# Which of the crystals of space group P-6m2 had the density we wanted

We had 10 crystals of space group P-6m2 and wanted one with a density of 4.58 g/cm³, give or take 0.10 g/cm³. Each candidate took its own PBE+D4 calculation in CP2K, one after the other.

For every candidate the mean atomic mass was on hand from the start, listed in the table below.

| candidate | mean atomic mass (u) |
|---|---|
| InBAsN | 53.64 |
| Ga2SeS | 62.62 |
| GaInTe2 | 109.94 |
| In2SeS | 85.17 |
| AlBAsN | 31.68 |
| AlBP2 | 24.93 |
| GaBPN | 31.38 |
| GaSe | 74.35 |
| CaCdAsCl | 65.72 |
| Mg2PCl | 28.76 |

The choice was guided by earlier results for crystals of space group P-6m2, where those with a higher mean atomic mass mostly also had a higher density.

We started with GaBPN, which gave 3.58 g/cm³. With the result below the target, we chose Ga2SeS, which had a higher mean atomic mass at 62.62 u, and got 4.56 g/cm³. That matched the target of 4.58 g/cm³, and the search ended after two runs.